# Which of the crystals that contain iridium meets a target volume per atom

This search uses LDA in Quantum ESPRESSO to calculate the volume per atom of 10 crystals that contain iridium, one at a time, until one comes to 13.475 Å³ within 0.200 Å³.

Already known for all candidates is the mean atomic mass, listed below.

\begin{tabular}{lr}
\hline
candidate & mean atomic mass (u) \\
\hline
IrMo3 (Pm-3n) & 120 \\
ZrGaIr4 (F-43m) & 155 \\
NiPt2IrSi4 (Pm) & 94 \\
NbIrRu2O8 (Cmm2) & 51 \\
Au3PtIr2 (P4mm) & 195 \\
CuIr (P4/mmm) & 128 \\
ZrZnIr4 (F-43m) & 154 \\
IrRu (P-3m1) & 147 \\
IrWO4 (Cmmm) & 73 \\
NbCu2Ir (P4/mmm) & 103 \\
\hline
\end{tabular}

In earlier results for crystals that contain iridium, a larger volume per atom mostly came with a higher mean atomic mass, so the mean atomic mass serves as a guide. For the first candidate, ZrZnIr4, the calculated volume per atom is 15.721 Å³. Too high, so the next pick has a lower mean atomic mass. That is NbCu2Ir, at 103 u, and it comes out at 13.349 Å³. This is the crystal we were looking for, found after two runs.